## A wanted formation energy and where to find it among crystals that contain titanium

The question is which of 11 crystals that contain titanium has a formation energy of -0.8166 eV/atom within 0.1000 eV/atom. To answer it, we calculate the formation energy with PBEsol in GPAW, taking the candidates one by one.

The table below gives the mean nearest-neighbour distance of every candidate, taken from earlier calculations.

<table>
<tr><th>candidate</th><th>structure</th><th>mean nearest-neighbour distance (Å)</th></tr>
<tr><td>TiNbGa6</td><td>C2/m</td><td>2.6538</td></tr>
<tr><td>TiTaC2</td><td>P4/mmm</td><td>2.1829</td></tr>
<tr><td>MgTiO3</td><td>R-3</td><td>1.9044</td></tr>
<tr><td>TiSi2C3</td><td>P3m1</td><td>1.9132</td></tr>
<tr><td>TiWO4</td><td>P2_1/c</td><td>1.9697</td></tr>
<tr><td>Zr2TiMoSi4</td><td>Pm</td><td>2.5194</td></tr>
<tr><td>ZrTi2NbGe4</td><td>P2/m</td><td>2.6370</td></tr>
<tr><td>TiAlN2</td><td>P3m1</td><td>1.9253</td></tr>
<tr><td>BaSrTi2O6</td><td>Amm2</td><td>2.0743</td></tr>
<tr><td>TiGeO4</td><td>P321</td><td>1.7789</td></tr>
<tr><td>TiMoSi2Ge2</td><td>C2</td><td>2.5478</td></tr>
</table>

Earlier results for crystals that contain titanium show that those with a larger mean nearest-neighbour distance mostly have a higher formation energy, and this guides our choice among the candidates.

For the first candidate, BaSrTi2O6, the formation energy comes to -3.2095 eV/atom. Since the value is too low, the search turns to a larger mean nearest-neighbour distance, choosing TiNbGa6 (2.6538 Å). It gives -0.4173 eV/atom. The straight line through the two most recent results reaches the target at a mean nearest-neighbour distance of about 2.5709 Å. Choosing the nearest remaining crystal, TiMoSi2Ge2 with 2.5478 Å, we find -0.4520 eV/atom. As the last result is too high, we pick Zr2TiMoSi4, whose mean nearest-neighbour distance of 2.5194 Å is smaller, and find -0.7517 eV/atom. Since this is within the tolerance of the target, this crystal is the one we were looking for.